### Determination of the pressure at which TiNb4VN6 (Pmm2) attains a prescribed lattice parameter a

The following question is considered: at which pressure is a lattice parameter a of 3.0168 Å obtained for TiNb4VN6 (Pmm2), within 0.0020 Å? It is answered by calculations with r2SCAN in VASP. The settings open to calculation are restricted to 0, 4, 8 and 12 GPa.

The starting point is 0 GPa, for which 3.0507 Å is found. Because the current result is too high and pressure usually shortens the lattice parameters, the search proceeds to 8 GPa. The value found there is 3.0267 Å. If the last two runs are joined by a straight line, the target is reached at about 11.3 GPa. The nearest setting that can be used is 12 GPa, where the value is 3.0156 Å. The deviation from the target of 3.0168 Å is within the tolerance, so the search stops here, after three runs in all.